The biaxial strain in its plane that gives Pb2SeS (single layer) a chosen minimum direct gap

The task is to find a biaxial strain in its plane for Pb2SeS (single layer). At that biaxial strain in its plane, the minimum direct gap should be 1.543 eV, within 0.005 eV. Calculations with PBE in CP2K 2026.2 answer this. The settings at which a calculation may be performed are restricted to 0, +0.5, +1 and +2 %.

The first run is at 0 %. It gives 1.437 eV.

The first run used a setting at one end of the range. Its result was too low. Only settings on one side remain. The next run uses +1 %. It gives 1.488 eV.

A linear estimate puts the target near +2.08 %. The nearest setting available is +2 %. There the result is 1.545 eV.

This result is within the tolerance. In total the search used three runs.